For NiPt2IrSi4 (Pm), we searched for the biaxial strain in the (100) plane that brings the volume per atom to 14.230 Å³, allowing a deviation of 0.050 Å³, using PBEsol as implemented in VASP. Runs are available at -3, -1.5, 0, +1.5 and +3 % and at no other settings.

The first run, at 0 %, gives 13.979 Å³.

The value so far is too low. Since stretching a crystal usually gives it more volume, the next run moved to +3 %, which gave 14.515 Å³.

Following a straight line through the two most recent runs, we expect the target around +1.4 %. At +1.5 %, the nearest available setting, we obtain 14.250 Å³.

That result lies within the tolerance, and no further runs were needed. The search took three runs in total.